This section searches 12 crystals that contain molybdenum for a crystal with a transverse speed of sound of 2.64 km/s, allowing a deviation of 0.08 km/s. Calculations with PET-OMAD-S in UPET 0.3.1 are carried out for one candidate after another. The following table summarizes the mean nearest-neighbour distance of the candidates, as obtained in earlier calculations.

\begin{tabular}{lr}
\hline
candidate & mean nearest-neighbour distance (Å) \\
\hline
NbVMo2 (F-43m) & 2.703 \\
TiNbMo2 (Imm2) & 2.684 \\
Ta2Ru3MoSi3 (Amm2) & 2.472 \\
VMoN2 (R-3m) & 2.067 \\
Ti2RuMo (P4/mmm) & 2.659 \\
HfMoSi (Fmmm) & 2.597 \\
NbMo3 (Cmmm) & 2.704 \\
Ti2WMoSi8 (C222) & 2.504 \\
TaW2Mo (F-43m) & 2.749 \\
Ta2WMo2 (C2/m) & 2.732 \\
WMo5N6 (C2/m) & 2.154 \\
Zr3MoC4 (C2/m) & 2.253 \\
\hline
\end{tabular}

Earlier results for crystals that contain molybdenum indicate that the mean nearest-neighbour distance and the transverse speed of sound mostly move in opposite directions. Candidates with a larger mean nearest-neighbour distance are therefore expected to have a lower transverse speed of sound.

For the first candidate, WMo5N6, the calculated transverse speed of sound is 4.36 km/s. The value exceeds the target. The next choice is TiNbMo2, which has a larger mean nearest-neighbour distance of 2.684 Å, and the calculation gives 2.57 km/s. Since this result is within the tolerance of the target value, the search among the candidates is complete.